Which biaxial strain in the plane normal to [001] gives the wanted band gap for CoCl2 (R-3m)

I want the biaxial strain in the plane normal to [001] at which the band gap of CoCl2 (R-3m) reaches 1.58 eV, within 0.01 eV. I calculate it with r2SCAN+rVV10 in the unnamed code. I can only run the calculation at -1.47, -0.29, 0 and +2.06 %.

First run, at -1.47 %: 1.46 eV. I started at one end of the available settings and the value was too low. Every remaining setting lies on one side. With 0 % the value is 1.51 eV.

Drawing a straight line through the last two results, I expect the target at about +2.06 %. At +2.06 %, the nearest setting, the result is 1.59 eV. This is within tolerance: 1.59 eV at +2.06 %, after three runs.